Finding the strain along [111] under uniaxial stress that gives GaPt3 (Cu3Au type) a chosen density

The aim is to find the strain along [111] under uniaxial stress at which GaPt3 (Cu3Au type) has a density of 18.424 g/cm³, within 0.010 g/cm³. The runs use PBEsol in VASP 6.6.1. Calculations are available only at -1.5, -0.75, 0, +0.75 and +1.5 %.

The search starts at 0 %. This gives 18.486 g/cm³. So far the value was too high. The search moved to +0.75 % because stretching a crystal usually lowers its density. This run gave 18.429 g/cm³. This is within the tolerance, and the search ended.